## Screening crystals of space group P-3m1 that contain nitrogen for a target longitudinal speed of sound

The question is which of 9 crystals of space group P-3m1 that contain nitrogen has a longitudinal speed of sound of 7.4 km/s, within 0.1 km/s. I answer it by calculating the candidates one after another with PET-OMAD-S in UPET.

The following table lists the known mean atomic mass for each candidate.

| candidate | mean atomic mass (u) |
|---|---|
| Hf2TaC2N | 95.99 |
| TiNb2N3 | 45.95 |
| Zr2TaC2N | 66.90 |
| YAlInN3 | 45.45 |
| Ti2TaC2N | 52.45 |
| Zr2RuN3 | 54.26 |
| ZrNbN2 | 53.04 |
| Sc2GaN3 | 33.61 |
| ScInN2 | 46.95 |

To choose the next candidate, I relied on earlier results for crystals of space group P-3m1 that contain nitrogen: in these, a higher mean atomic mass mostly comes with a lower longitudinal speed of sound.

The first calculation, for TiNb2N3, gives 7.9 km/s.

Since the result is too high, I moved to Zr2RuN3, whose mean atomic mass is higher at 54.26 u. The result is 7.5 km/s.

This is the crystal I was looking for, so the search ends after two runs.